The aim here is to find the pressure for which InCuO2 (P4mm) has a volume per atom of 12.54 Å³, to within 0.08 Å³. Calculations were carried out with VASP at the PBE level. Runs are available at 0, 2, 4 and 8 GPa and at no other settings.

The first run, at 0 GPa, gives 13.19 Å³. The current value is too high. As pressure lowers the volume per atom, the appropriate next setting is 4 GPa, and this yields 12.05 Å³. The last two values, joined by a straight line, point to about 2.3 GPa. Since 2 GPa is the closest available setting, it was used next and gives 12.50 Å³. This meets the target within the tolerance, and the search is therefore complete.